For AlN (wurtzite), the phonon-limited electron mobility at 300 K depends on the pressure. This search finds the pressure that gives a phonon-limited electron mobility at 300 K of 743.0 cm²/(V s), within 6.0 cm²/(V s). The calculations are done with PBEsol in Quantum ESPRESSO. For the mobility, the bands were fitted to HSE06 in VASP, and the electron–phonon couplings come from a GGA in Quantum ESPRESSO. Runs are possible only at the following settings: 0, 1.5, 3, 4.5 and 6 GPa.

The first run is at 0 GPa. It gives 801.4 cm²/(V s). With 3 GPa, the second run gives 739.2 cm²/(V s). It is chosen because the first run, made at the end of the range, gave a value that is too high. Only one side of the range was left to search.

This meets the tolerance. The workflow ends the search. The exact target of 743.0 cm²/(V s) corresponds to about 2.82 GPa, interpolated from the runs.